### Which pressure gives GaCuCl4 (Cmmm) the wanted band gap

Which pressure puts the band gap of GaCuCl4 (Cmmm) at 0.364 eV, allowing 0.010 eV either way? Runs with PBEsol in VASP 6.6.1 provide the answer. Runs were possible at a fixed set of values, namely 0, 2, 4, 6 and 8 GPa.

We start at 2 GPa. The result is 0.246 eV. That is too low. A single run does not show which way to go, so a second run follows at 6 GPa. It gives 0.407 eV. By a linear estimate, the target lies near 4.9 GPa. The next run uses the closest setting, 4 GPa. It returns 0.332 eV. The search ends without a match. Settings 4 GPa and 6 GPa are neighbours, and the target of 0.364 eV lies between their results. Neither result is within the tolerance, though. The closer of the two is 4 GPa, at 0.332 eV. A straight line between them would reach the target at about 4.9 GPa.